Matching a target Debye temperature within a set of crystals with the zinc-blende structure

Here the search is over 13 crystals with the zinc-blende structure for a Debye temperature of 453.4 K, allowing 20.0 K. The calculations are done one at a time with r2SCAN+D3(BJ) in VASP.

The mean nearest-neighbour distance values below come from earlier calculations, one for each candidate.

| candidate | mean nearest-neighbour distance (Å) |
|---|---|
| AlAs | 2.447 |
| CdSe | 2.644 |
| GaSb | 2.641 |
| AlP | 2.360 |
| SiC | 1.880 |
| BAs | 2.064 |
| InAs | 2.632 |
| InP | 2.545 |
| GaAs | 2.442 |
| BSb | 2.266 |
| InSb | 2.824 |
| AlSb | 2.665 |
| GaP | 2.350 |

Earlier results show that, for crystals with the zinc-blende structure, those with a larger mean nearest-neighbour distance mostly have a lower Debye temperature. The choice of candidates follows this.

The first candidate is CdSe, with a Debye temperature of 179.0 K. That falls short, so the next candidate is GaP, with a smaller mean nearest-neighbour distance of 2.350 Å. Its result is 457.4 K. With this result the crystal counts as a match for 453.4 K, and no further candidates need to be checked.